Search for a Debye temperature target among crystals that contain oxygen

This section searches 8 crystals that contain oxygen for a Debye temperature of 274.0 K within 10.0 K, calculating one candidate after another with r2SCAN+D4 in the unnamed plane-wave code. The table lists the mean nearest-neighbour distance of each candidate as obtained in earlier calculations.

```
candidate     structure  mean nearest-neighbour distance (Å)
InCuO2         P6_3/mmc                               1.9132
MgZn3Cd2O6         P31m                               1.9863
LuGaO3              R-3                               1.9943
ZnCdO2             P3m1                               2.0097
CsS2O6             R-3m                               1.8196
Al2GaInO6            R3                               1.9123
CsSe2O6           Fd-3m                               1.9831
Zn2AlGa2InO8       C2/m                               1.9614
```

Rule from earlier results, limited to crystals that contain oxygen: a larger mean nearest-neighbour distance mostly goes with a lower Debye temperature. This rule guides the choice.

1. Run 1: CsS2O6, 649.5 K.
2. The value is above the target, which calls for a larger mean nearest-neighbour distance. Zn2AlGa2InO8, at 1.9614 Å, gives 571.1 K.
3. The result exceeds the target. The next candidate has a larger mean nearest-neighbour distance: ZnCdO2 (2.0097 Å), giving 272.5 K.

This is the crystal sought. The search is complete after three runs.